The aim is to find, among 9 crystals that contain silicon, one with a Young's modulus of 102 GPa, within 4 GPa. Candidates are calculated one by one with SevenNet-0 in SevenNet.

The table lists the volume per atom of every candidate, taken from earlier calculations.

```
candidate    structure  volume per atom (Å³)
Ni3PtSi3Ge          Pm                13.356
Ti3Ta3Si2C4       P3m1                12.564
PdPtSi2         Pmn2_1                15.241
Pd4SiGe         Pmn2_1                15.047
SiO2          P4_12_12                15.363
Si4GeSn2           R3m                24.405
CoNi2Pt2Si4       P3m1                14.083
Cu4SiSnO8         C2/m                10.896
Fe6SiGeB           P-6                10.893
```

Among crystals that contain silicon, a larger volume per atom mostly goes with a lower Young's modulus, according to earlier results. The search uses this.

1. Run 1 is Si4GeSn2. Its Young's modulus is 46 GPa.
2. To bring the value up, SiO2 is taken next, with a smaller volume per atom of 15.363 Å³. It gives 67 GPa.
3. Since the value is below the target, a candidate with a smaller volume per atom follows: Ni3PtSi3Ge, at 13.356 Å³. Result: 100 GPa.

The target value 102 GPa is met by this crystal, and the search stops.